Let us find the strain along [010] under uniaxial stress at which TiO2 (C2/m) reaches a volume per atom of 11.92 Å³, to within 0.01 Å³. We try settings one at a time, calculating each with VASP at the PBEsol level. The available settings are limited to -1.5, -0.75, 0, +0.75 and +1.5 %.

The first run, at 0 %, gives 11.84 Å³.

The value so far is too low. Since stretching a crystal usually gives it more volume, the next setting should be +1.5 %. It gives 11.92 Å³. The result falls within the tolerance, so the search is finished after two runs.